## Tuning the density of Ba2HfTiO6 (Pmm2) by biaxial strain in the (001) plane

For Ba2HfTiO6 (Pmm2), the aim is a density of 6.918 g/cm³ within 0.020 g/cm³, reached by varying the biaxial strain in the (001) plane. The runs use MACE-MPA-0 in MACE. Calculations are available only at the settings -2, -1, 0, +1 and +2 %.

A first calculation at 0 % yields 6.988 g/cm³. It is known that stretching a crystal usually lowers its density. As the result so far is too high, the search moves to +1 %, where the value is 6.904 g/cm³. This is within the tolerance, and the search ends after two runs.